### Minimum direct gap among crystals of space group Cmc2_1

In this part we want to find which of 10 crystals of space group Cmc2_1 has a minimum direct gap of 0.90 eV, within 0.03 eV. The minimum direct gap is calculated for one candidate at a time with rVV10 in the unnamed code. Earlier calculations give us the volume per atom of each candidate, listed in the following table.

| candidate | volume per atom (Å³) |
|---|---|
| GeSnO2 | 17.1 |
| GaInSeS2 | 24.3 |
| SrSnO2 | 17.5 |
| CdSnO2 | 15.9 |
| GaInO3 | 12.9 |
| ScInTe3 | 33.9 |
| GaInS3 | 23.1 |
| In2S3 | 24.7 |
| SnPbO2 | 18.8 |
| BaSnO2 | 19.7 |

Our choice was guided by earlier results for crystals of space group Cmc2_1, where those with a larger volume per atom mostly have a smaller minimum direct gap. For BaSnO2, our first candidate, we get a minimum direct gap of 1.36 eV. This is too high, so next we tried a crystal with a larger volume per atom: In2S3, whose volume per atom is 24.7 Å³. It gives 0.92 eV. Since this is within the tolerance of the target, we can stop here.